This section follows a search for the share of Te replaced by S that gives GeSnTeSe (Amm2) a density of 5.741 g/cm³, within 0.040 g/cm³, the density being calculated with PBEsol in VASP 6.6.1. Only the settings 0, 33.3, 66.7 and 100 % are open to calculation, which means that the value in question has to be located within this fixed set.

A first calculation at 100 % yields 5.457 g/cm³.

The search began at an end of the available settings, where the result proved too low. With every remaining option on the opposite side, the natural next step was 66.7 %, and it produced 5.766 g/cm³.

The value is within the tolerance, so the search stops at this point.

Interpolating between the runs, one would reach exactly 5.741 g/cm³ at about 69.4 %.